It is asked which of 11 crystals that contain chlorine has an electronic permittivity of 4.43, within 0.08. The electronic permittivity is calculated with PBEsol in VASP for one candidate at a time. The crystal structures had been relaxed beforehand with PBE.

Values of the minimum direct gap are available from earlier calculations for all candidates and are summarised in the following table.

```
candidate   structure  minimum direct gap (eV)
PbCl2          rutile                     3.12
TlCl        rock salt                     2.41
Cs2AgAsCl6      Fm-3m                     2.25
Cs2AgSbCl6      Fm-3m                     2.27
K2NaCl3         P-3m1                     4.81
Cs2ZrCl6        Fm-3m                     3.67
Rb2ZrCl6        Fm-3m                     3.59
SrPbCl4          R-3m                     4.01
CsKTeCl6        F-43m                     2.80
Rb2BrCl        P4/mmm                     4.03
Cs2BrCl          R-3m                     4.31
```

The choice is guided by a trend seen in earlier results for crystals that contain chlorine: among them, a larger minimum direct gap mostly goes with a lower electronic permittivity.

For the first candidate, SrPbCl4, the calculation gives 3.75.

To raise the result, a crystal with a smaller minimum direct gap is required, and Rb2ZrCl6, with 3.59 eV, is selected. It gives 2.83.

The calculation for Rb2ZrCl6 leads away from the target, contrary to the rule of thumb. Other factors besides the minimum direct gap must be involved, and the search is resumed. Since the value falls short of the target, a candidate with a smaller minimum direct gap is chosen, namely Cs2AgAsCl6 (2.25 eV). The calculation yields 4.86.

If the last two results are joined by a straight line, the target corresponds to a minimum direct gap of about 2.53 eV. Among the remaining crystals, TlCl, at 2.41 eV, lies nearest. It yields 4.21.

From a straight line through the two most recent results, a minimum direct gap of about 2.36 eV is expected to meet the target. The next candidate is Cs2AgSbCl6, whose minimum direct gap of 2.27 eV comes closest, and the result is 4.46.

The result lies within the tolerance of the target, so this is the crystal that was looked for, and the search is concluded after five runs.